**Picking one of the crystals of space group R3m that contain sulfur by its minimum optical phonon frequency**

We look for a minimum optical phonon frequency of 17.4 cm⁻¹, within 2.0 cm⁻¹, among 10 crystals of space group R3m that contain sulfur. The minimum optical phonon frequency is calculated with PET-OMAD-S in UPET, one candidate at a time. From earlier calculations, each candidate has a known volume per atom. The table collects them.

\begin{tabular}{lr}
\hline
candidate & volume per atom (Å³) \\
\hline
Cd2Pb3Te2S3 & 26.0 \\
BePbTeS & 22.4 \\
Mg2Zn3TeS4 & 22.2 \\
Mg2Zn3SeS4 & 21.2 \\
InCdPS & 25.1 \\
Zn4TeSeS2 & 22.1 \\
CdPbS2 & 29.2 \\
Cd5Te2Se2S & 29.7 \\
ZnInPS & 22.6 \\
GeS & 19.5 \\
\hline
\end{tabular}

We can lean on earlier results for crystals of space group R3m that contain sulfur. In those, crystals with a larger volume per atom mostly had a lower minimum optical phonon frequency. The choice follows this trend.

First up is ZnInPS, with a minimum optical phonon frequency of 57.3 cm⁻¹. That is too high. So next we pick a crystal with a larger volume per atom: Cd2Pb3Te2S3, at 26.0 Å³. It gives 32.1 cm⁻¹. The linear estimate from the last two results is a volume per atom of about 28.0 Å³. CdPbS2, at 29.2 Å³, is the nearest one left. Its result is 18.3 cm⁻¹. So the search ends here, after three runs. This is the crystal we wanted.